### Target mean nearest-neighbour distance of Cu7Ag (P-6m2): search over the pressure

The aim is to find the pressure at which the mean nearest-neighbour distance of Cu7Ag (P-6m2) reaches 2.3360 Å within 0.0030 Å. Each run uses r2SCAN in VASP 6.6.1. Only the settings 0, 3, 6, 9 and 12 GPa are available for calculation.

The search starts at 12 GPa, which gives 2.3098 Å.

The last result was too low. The relevant physical fact is that pressure usually brings the atoms closer together. Accordingly, 6 GPa was chosen next. This run gave 2.3373 Å.

The target is met within the tolerance. The search ends with this run.

Interpolating between the runs, the exact target of 2.3360 Å lies at about 6.28 GPa.